## Determination of the strain along [001] under uniaxial stress that yields a prescribed density in CaTe (rock salt)

Calculations with r2SCAN in VASP are used to find the strain along [001] under uniaxial stress for which CaTe (rock salt) attains a density of 4.298 g/cm³, to within 0.006 g/cm³. The settings considered here are restricted to -2, -1, 0, +1 and +2 %.

At +1 %, a value of 4.239 g/cm³ is obtained. It is known that stretching a crystal usually lowers its density. With the current value too low, the calculation was therefore repeated at 0 %, which yielded 4.269 g/cm³. A linear estimate from the last two runs places the target near -1.0 %. The closest setting available is -1 %, and it yields 4.300 g/cm³. This lies within the tolerance, and the search was concluded after three runs.